**Finding the pressure that gives SrSe (rock salt) a chosen lattice parameter a**

The goal is the pressure at which SrSe (rock salt) has a lattice parameter a of 6.06 Å, to within 0.01 Å. Each run uses PBEsol in VASP. The available settings are 0, 2, 4 and 6 GPa. No others can be computed.

Start at 0 GPa. This gives 6.20 Å. The result is too high, and pressure usually shortens the lattice parameters. So 2 GPa is the next setting. It yields 6.12 Å. A straight line through the last two runs reaches the target near 3.5 GPa. The nearest available setting is 4 GPa, which gives 6.05 Å. That is within the tolerance, so no further run is needed. Total: three runs.